At which strain along [010] under uniaxial stress does the volume per atom of ZrNb5 (P2/m) reach 18.47 Å³, within 0.01 Å³? We answer this with calculations using ADP in LAMMPS 22 Jul 2025. Only the following settings can be used in a run: -0.75, 0, +0.75 and +1.5 %.

The first setting tried is 0 %, which gives 18.50 Å³.

The next run uses −0.75 % and gives 18.47 Å³. This choice follows from two facts: the value so far is too high, and stretching a crystal usually gives it more volume.

This is within the tolerance, so the search ends.